**Search among crystals of space group P4mm that contain sulfur for a given volume per atom**

Of 13 crystals of space group P4mm that contain sulfur, the one whose volume per atom equals 25.41 Å³ to within 0.60 Å³ is to be identified. Calculations are done singly, with PET-MAD-S 1.6 using UPET.

The mean atomic mass is already known for every candidate and is listed below.

<table>
<tr><th>candidate</th><th>mean atomic mass (u)</th></tr>
<tr><td>Cd3Pb3Se4S2</td><td>111.57</td></tr>
<tr><td>Na2Ag2TeS</td><td>70.23</td></tr>
<tr><td>ZnSn2Pb3S6</td><td>93.06</td></tr>
<tr><td>CoSbS3</td><td>55.37</td></tr>
<tr><td>Pb4TeSe2S</td><td>143.30</td></tr>
<tr><td>Na2Mg2CS</td><td>23.11</td></tr>
<tr><td>Zn3Pb3Se4S2</td><td>99.81</td></tr>
<tr><td>Cs2Na2TeS</td><td>78.58</td></tr>
<tr><td>TiPbSO2</td><td>63.83</td></tr>
<tr><td>Li2Mg2CS</td><td>17.76</td></tr>
<tr><td>Mg3Pb3Se4S2</td><td>89.54</td></tr>
<tr><td>W3MoS12</td><td>64.51</td></tr>
<tr><td>SrHfSb2S2</td><td>95.62</td></tr>
</table>

Earlier results for crystals of space group P4mm that contain sulfur show that those with a higher mean atomic mass mostly have a larger volume per atom. This trend guides the choice of candidates here.

Starting with CoSbS3, the result was 19.36 Å³. The result falls short of the target. The next candidate is therefore SrHfSb2S2, whose mean atomic mass is higher at 95.62 u. Its result was 24.20 Å³. A linear estimate from the last two results placed the target at a mean atomic mass of about 105.68 u. The nearest candidate left was Zn3Pb3Se4S2 (99.81 u), which gave 24.49 Å³. Too low. Following the rule of thumb, Cd3Pb3Se4S2 was chosen next for its higher mean atomic mass of 111.57 u, and it gave 25.59 Å³. This identifies the crystal in question, and no further candidates were examined.